## Finding the share of Bi replaced by Sb that gives Sn2Bi2O7 (Fd-3m) a chosen lattice parameter a

Our target is a lattice parameter a of 10.703 Å for Sn2Bi2O7 (Fd-3m), with a tolerance of 0.006 Å. The setting we vary is the share of Bi replaced by Sb, and each run uses PBE in Quantum ESPRESSO 7.5. Only the settings 0, 25, 50, 75 and 100 % can be used for runs.

At 75 %, the first calculation gives 10.672 Å. That falls short of the target. To learn which way to move, we run a second calculation at 100 % and obtain 10.644 Å. Fitting a straight line to the last two runs places the target at about 47 %. We take 50 %, the nearest available setting, which yields 10.699 Å. That is close enough to 10.703 Å to fall within the tolerance, and the search stops after three runs.